# Selecting from crystals of three elements by effective electron mass

LDA calculations in SIESTA 5.4.2, one candidate at a time, are used to find which of 12 crystals of three elements reaches an effective electron mass of 0.79 mₑ within 0.02 mₑ. All crystal structures had been relaxed with PBEsol prior to these calculations. Each candidate's band gap, taken from earlier calculations, is listed in the table.

| candidate | structure | band gap (eV) |
|---|---|---|
| SiGe5N8 | I-4 | 2.4 |
| Al2AsP | R3m | 1.3 |
| Cs3Ca2Cl7 | I4/mmm | 5.0 |
| AlIn2N3 | C2/c | 0.9 |
| Cs6I4O | R-3c | 2.1 |
| K5AgTe3 | P-62m | 1.1 |
| Hf3Ge3N8 | P-6 | 1.5 |
| Hf3SiO8 | Amm2 | 3.4 |
| Sc3In5N8 | P-4 | 1.5 |
| Hf3GeO8 | Amm2 | 2.3 |
| ScInO3 | R-3 | 3.2 |
| In2BN3 | P6_3mc | 0.6 |

Earlier results for crystals of three elements show that a larger band gap mostly goes with a larger effective electron mass, which guides the choice.

Hf3GeO8 is tried first, with an effective electron mass of 0.61 mₑ. Since the value lies below the target, we turn to Hf3SiO8, whose band gap is larger at 3.4 eV. It gives 0.80 mₑ. With this result, the crystal matching 0.79 mₑ is found.